At which share of Si replaced by Ge does Si (diamond) reach a longitudinal speed of sound of 8.52 km/s, within 0.20 km/s? This is determined by calculations with PET-OMat-S in UPET. Runs exist for 0, 25, 62.5, 75 and 100 % only. Other settings are not covered.

The search starts at 62.5 %, which gives 5.73 km/s. Below target, direction unknown. Next run at 75 %: 5.36 km/s. Wrong direction. Next run at 25 %, on the opposite side: 7.13 km/s. Right direction, insufficient step. Next run at 0 %: 8.53 km/s. That lies within the tolerance, so no further runs are made.